### A longitudinal speed of sound target and a screen of crystals of four elements

To find a crystal among 11 crystals of four elements with a longitudinal speed of sound of 4.441 km/s (within 0.100 km/s), I calculated candidates one at a time using r2SCAN+rVV10 in VASP.

The table below lists the volume per atom of each candidate, as known from earlier calculations.

| candidate | structure | volume per atom (Å³) |
|---|---|---|
| Al2In2AsP3 | Pm | 23.409 |
| BaSrTi2O6 | Fm-3m | 12.300 |
| AlGaSbP | Pmm2 | 24.298 |
| YAlIn2N4 | P2/m | 12.123 |
| InBSbP | R3m | 21.727 |
| Y6AlGaC2 | Fm-3m | 22.960 |
| AlGaBiP | Pmm2 | 25.359 |
| YAlGa2N4 | P2/m | 10.515 |
| Ba2ZrPbO6 | I4/m | 15.120 |
| MgCdHgTe3 | P3m1 | 34.362 |
| BaGaO2F | P4/mmm | 12.780 |

Going by earlier results for crystals of four elements, those with a larger volume per atom mostly have a lower longitudinal speed of sound. This guides which one to try.

I began with Y6AlGaC2 and got a longitudinal speed of sound of 6.175 km/s. With the last result too high, MgCdHgTe3 follows (volume per atom 34.362 Å³, which is larger), and it gives 3.194 km/s. With the last result too low, AlGaBiP follows (volume per atom 25.359 Å³, which is smaller), and it gives 4.479 km/s. With that, the search is over, since this crystal meets the target within tolerance.